For Si2GeN4 (P2_1/m) I look for the biaxial strain in the (100) plane at which the volume per atom comes to 11.26 Å³, within 0.03 Å³, using PBEsol calculations in VASP. Keep in mind that the only settings I am able to compute are -2.4, -1.2, 0, +1.2 and +2.4 %.

To start, I take 0 % and get 11.07 Å³. So far the result is too low, and I know that stretching a crystal usually gives it more volume. That points me to +2.4 %. It gives 11.40 Å³. A linear estimate based on the last two runs points to about +1.4 %. At +1.2 %, the nearest available setting, the result is 11.24 Å³. The result lies within the tolerance of the target, so I am done after three runs.

All the runs I went through are set out below in the order in which they were done.

<table>
<tr><th>strain (%)</th><th>volume per atom (Å³)</th></tr>
<tr><td>0</td><td>11.07</td></tr>
<tr><td>2.4</td><td>11.40</td></tr>
<tr><td>1.2</td><td>11.24</td></tr>
</table>